In this exercise I search 12 crystals that contain tin for a shear modulus of 23.88 GPa, within 2.00 GPa, calculating one candidate at a time with PBEsol in VASP. The table below lists the mean nearest-neighbour distance of each candidate, taken from earlier calculations.

| candidate | mean nearest-neighbour distance (Å) |
|---|---|
| Si3Sn2C (P321) | 2.07 |
| Sn3PbSe4 (Pm-3m) | 2.99 |
| Sc3SnC (Pm-3m) | 2.43 |
| Si9Sn (I-4) | 2.37 |
| SiSn2PbO8 (Cmmm) | 1.93 |
| GeSn2S3 (P-3m1) | 2.78 |
| Mg4GeSnO8 (P2/m) | 1.98 |
| Ca3SnTe4 (Pm-3m) | 3.16 |
| La2SnPbO6 (R-3) | 2.18 |
| Nb6SnSb (Pm-3) | 2.68 |
| Si4Ge3Sn (P-43m) | 2.44 |
| BaHf2SnO6 (P4/mmm) | 2.23 |

In earlier results for crystals that contain tin, the mean nearest-neighbour distance and the shear modulus mostly move in opposite directions: a larger mean nearest-neighbour distance usually means a lower shear modulus. I let this guide the search.

1. My first calculation is for Mg4GeSnO8, which gives 90.70 GPa.
2. Since the value is too high, I move to Sn3PbSe4, whose mean nearest-neighbour distance is larger at 2.99 Å. The result is 30.32 GPa.
3. By a straight line through the two latest results, the target should lie at a mean nearest-neighbour distance near 3.10 Å. The remaining crystal closest to this is Ca3SnTe4 (3.16 Å). Its result is 23.99 GPa.

This is the crystal I was after, which ends the search.